Screen of crystals of four elements by effective electron mass

For 15 crystals of four elements, the question is which one has an effective electron mass of 0.37 mₑ, give or take 0.02 mₑ. The effective electron mass of each candidate is calculated in turn with LDA in VASP 6.6.1.

For each candidate, the band gap is already known from earlier calculations:

| candidate | structure | band gap (eV) |
|---|---|---|
| Rb4Ca3CdCl12 | Im-3m | 4.41 |
| SiGeSe2S2 | P1 | 1.29 |
| AlIn2As2P | Cm | 0.66 |
| Sr2MgWO6 | I4/m | 3.03 |
| In2SiGeO7 | Cm | 2.63 |
| Ba2YTaO6 | C2/m | 3.55 |
| ScSb3Te5Se | Pm | 0.32 |
| Cs2InBiF6 | Fm-3m | 1.42 |
| SrCaPb2O6 | I-42m | 0.33 |
| Cs2TlBiF6 | Fm-3m | 2.32 |
| BaCaLi2H6 | Fm-3m | 1.64 |
| ScAl2GaN4 | R-3m | 1.14 |
| LaMgAlO4 | I4mm | 2.57 |
| Al2GaInO6 | P-3m1 | 2.83 |
| ZrTiGe2O6 | P4/mmm | 1.12 |

Guided by earlier results for crystals of four elements, the search assumes that a larger band gap mostly means a larger effective electron mass.

Starting with Rb4Ca3CdCl12, the calculation gives 0.45 mₑ. That is too high, so a crystal with a smaller band gap comes next: Ba2YTaO6, with 3.55 eV. It gives 0.64 mₑ. The result for Ba2YTaO6 moved away from the target, against the rule of thumb, so band gap is not all that counts. The search goes on. Since the value is above the target, a candidate with a smaller band gap is chosen: Cs2TlBiF6, at 2.32 eV. Its result is 0.42 mₑ. The last two results, joined by a straight line, point to a band gap near 2.04 eV. Next is BaCaLi2H6, whose band gap of 1.64 eV is the closest remaining. The result is 0.40 mₑ. A straight line through the last two results puts the target at a band gap of about 0.62 eV. Of the remaining candidates, AlIn2As2P comes nearest (0.66 eV), and it gives 0.05 mₑ. A linear estimate from the last two results gives a band gap of about 1.56 eV. With 1.42 eV, Cs2InBiF6 is the closest of the remaining crystals, and it yields 0.36 mₑ. The search ends here, since this crystal meets the target of 0.37 mₑ.